## Search over share of Sr replaced by Ba for a wanted lattice parameter a in Sr2NbAlO6 (P4/mmm)

Search over share of Sr replaced by Ba for Sr2NbAlO6 (P4/mmm), target lattice parameter a 3.9300 Å within 0.0040 Å, using PBEsol in the unnamed plane-wave code. Choice of setting is restricted to 0, 25, 50, 75 and 100 %.

At 25 % the result is 3.9392 Å.

The value is above target. One run does not show which way to go, so 50 % is tried next, giving 3.9582 Å.

Wrong direction. Next 0 %, on the other side: 3.9194 Å.

Between 0 % and 25 % the result crosses the target of 3.9300 Å, but both miss the tolerance, and there is no setting between them. Best result: 3.9392 Å, for 25 %. A straight line between the two reaches the target near 13 %.